The task is to find a crystal with a minimum direct gap of 4.77 eV, within 0.10 eV. There are 13 crystals that contain lanthanum to choose from. We calculate them one by one with PBE+D3 in CP2K. The known values of the mean atomic mass are these:

<table>
<tr><th>candidate</th><th>structure</th><th>mean atomic mass (u)</th></tr>
<tr><td>La2Si3O9</td><td>P6_3/m</td><td>36.1</td></tr>
<tr><td>LaAlO3</td><td>R-3c</td><td>42.8</td></tr>
<tr><td>CsLaS2</td><td>R-3m</td><td>84.0</td></tr>
<tr><td>LaAs</td><td>zinc blende</td><td>106.9</td></tr>
<tr><td>NaLaS2</td><td>I4_1/amd</td><td>56.5</td></tr>
<tr><td>LaAlO3</td><td>Imma</td><td>42.8</td></tr>
<tr><td>LaCuTeS</td><td>P2_1/c</td><td>90.5</td></tr>
<tr><td>LaCuNCl</td><td>R3m</td><td>63.0</td></tr>
<tr><td>La2LuAlO6</td><td>C2/m</td><td>57.6</td></tr>
<tr><td>LaAgO2</td><td>R-3m</td><td>69.7</td></tr>
<tr><td>LaCuSeO</td><td>P4/nmm</td><td>74.4</td></tr>
<tr><td>LaCuO2</td><td>R-3m</td><td>58.6</td></tr>
<tr><td>LaAgO2</td><td>P6_3/mmc</td><td>69.7</td></tr>
</table>

We choose the next candidate with a rule from earlier results. For crystals that contain lanthanum, the minimum direct gap is mostly smaller when the mean atomic mass is higher.

We begin with LaAlO3 (R-3c) and obtain 3.98 eV.

Too low. We need a lower mean atomic mass, so we take La2Si3O9 (36.1 u). It gives 4.75 eV.

The result is close enough to 4.77 eV, and the search stops here.